Searching among crystals that contain manganese for a chosen formation energy

Which of 9 crystals that contain manganese reaches a formation energy of -0.1580 eV/atom, within 0.0200 eV/atom? To answer this, I computed the formation energy of one candidate at a time with vdW-DF-C09 in SIESTA 5.4.2.

The following table lists the mean atomic mass, already known for every candidate.

```
candidate   structure  mean atomic mass (u)
MnAlNi2       Heusler                 49.83
Cs2MnTlCl6      Fm-3m                 73.78
MnHg2Ge2         Fmmm                120.28
MnGa2Hg2         Fmmm                119.11
Cs2MnTlH6       Fm-3m                 53.12
Mn4N            Pm-3m                 46.75
MnHg2Pb2         Fmmm                174.10
MnHg2Sn2         Fmmm                138.71
MnAlCu2       Heusler                 52.25
```

I chose candidates using a trend seen in earlier results for crystals that contain manganese: those with a higher mean atomic mass mostly also have a higher formation energy. I began with Mn4N and found a formation energy of -0.3588 eV/atom. That is too low. Moving to a higher mean atomic mass, I calculated Cs2MnTlH6, whose mean atomic mass is 53.12 u, and found -0.1653 eV/atom. This agrees with -0.1580 eV/atom within the tolerance, so no further candidates needed to be examined.